For ZnCu (CsCl type), we search for the thickness of a film with (110) faces that gives a density of states near the Fermi level of 0.359 states/eV per atom, with a tolerance of 0.004 states/eV per atom. The calculations use PBEsol+D3(BJ) in GPAW. The geometries come from an earlier relaxation with PBE. The available settings are 6.3, 10.5, 14.7 and 18.8 Å. Nothing in between can be computed.

Our starting point is 10.5 Å, with a result of 0.352 states/eV per atom. Too low so far. To see which way the value moves, we try 18.8 Å and get 0.272 states/eV per atom. The result moved the wrong way, so we turn around and run at 6.3 Å. This gives 0.362 states/eV per atom. This is within the tolerance of the target, so the search stops here.